Which of 9 crystals that contain fluorine has a density of 10.4 g/cm³, within 0.1 g/cm³? The density is calculated for one candidate at a time, with PET-MAD-S 1.6+D3(BJ) in UPET 0.3.1. The table below lists the mean atomic mass of each candidate, which is already known.

<table>
<tr><th>candidate</th><th>mean atomic mass (u)</th></tr>
<tr><td>ZrGaP2F (P-6m2)</td><td>48.38</td></tr>
<tr><td>Sr2SnPbF8 (P4mm)</td><td>54.43</td></tr>
<tr><td>CaLiAlF6 (P-31c)</td><td>20.89</td></tr>
<tr><td>Cs2InAgF6 (Fm-3m)</td><td>60.25</td></tr>
<tr><td>KSbF6 (Fm-3m)</td><td>34.36</td></tr>
<tr><td>HfNF (half-Heusler)</td><td>70.50</td></tr>
<tr><td>BaHgCl2F2 (R-3m)</td><td>74.47</td></tr>
<tr><td>CaCdF4 (Pmmn)</td><td>38.08</td></tr>
<tr><td>RbKAl2F8 (Cmmm)</td><td>27.54</td></tr>
</table>

The choice here is guided by earlier results for crystals that contain fluorine: a higher mean atomic mass mostly comes with a higher density.

1. For CaCdF4, the first candidate, the calculated density is 4.8 g/cm³.
2. The value falls short of the target, so the next choice is HfNF, whose mean atomic mass is higher at 70.50 u. Its result is 10.4 g/cm³.

This crystal meets the target within the tolerance, which ends the search after two runs.